Finding the share of Ti replaced by Zr at which TiSiGe (Fdd2) reaches a target distance to the site's neighbours

At which share of Ti replaced by Zr does the distance to the site's neighbours of TiSiGe (Fdd2) reach 2.7890 Å, within 0.0040 Å? Calculations with PBEsol in the unnamed plane-wave code answer this. Runs can only be done at 0, 8.33, 12.5 and 25 %. Nothing in between is available.

The first run, at 8.33 %, gives 2.7697 Å.

Too low so far, and one run alone gives no direction. At 25 %, the second run yields 2.7874 Å.

This meets the tolerance, which ends the search after two runs.